**Which pressure gives the volume per atom we want for SnSb2Te4 (R-3m)**

The question for this entry: at which pressure does the volume per atom of SnSb2Te4 (R-3m) reach 26.3 Å³, within 0.6 Å³? We answer it with PBE+D3(BJ) calculations in the unnamed plane-wave code. The setup allows runs at 0, 3, 7, 15 and 30 GPa and at nothing in between.

Starting point: 0 GPa, which gives 31.4 Å³. Our last value was too high, and since pressure lowers the volume per atom, we know where to look next. The run at 3 GPa gives 29.6 Å³. Fitting a straight line to the last two runs gives an estimate of about 8.5 GPa. We take 7 GPa, as close as we can get, and obtain 27.9 Å³. Since the last step fell short, the next setting is 15 GPa, beyond it. It yields 25.0 Å³. Between the neighbouring settings 7 GPa and 15 GPa the result passes through 26.3 Å³, but neither run lands within the tolerance. The nearest is 15 GPa with 25.0 Å³. A straight line between the two results puts the crossing at about 11.4 GPa. No setting is found.